The search covers 12 crystals that contain silicon, with the aim of finding a density of 7.99 g/cm³ (tolerance 0.20 g/cm³). Candidates were calculated one after another with HISS+SOC in the unnamed code. Known values of the mean atomic mass for the candidates are as follows.

```
candidate,structure,mean atomic mass (u)
W4Si3Ge5,Imm2,98.56
TiNiSi2,Pmn2_1,40.68
HfTi2MoSi4,Pm,60.31
ZrNiSi2,Pmn2_1,51.52
Zr4Si3Ge5,Cm,67.69
SiSeS,P4/mbm,46.37
HfTi2NiSi4,Pm,55.66
AuSi,NiAs type,112.53
NiPtSi2,Pmn2_1,77.49
SiSn3O8,Cmmm,42.68
ZrSi2,Cmcm,49.13
HfTi2WSi4,Pm,71.30
```

Among crystals that contain silicon, a higher mean atomic mass has mostly gone with a higher density in earlier results, and the selection was made accordingly. The calculation for HfTi2MoSi4, taken first, yields 6.80 g/cm³. Since the value falls short of the target, HfTi2WSi4 was taken next because of its higher mean atomic mass of 71.30 u. The result is 8.06 g/cm³. This crystal meets the criterion, and the search stops here.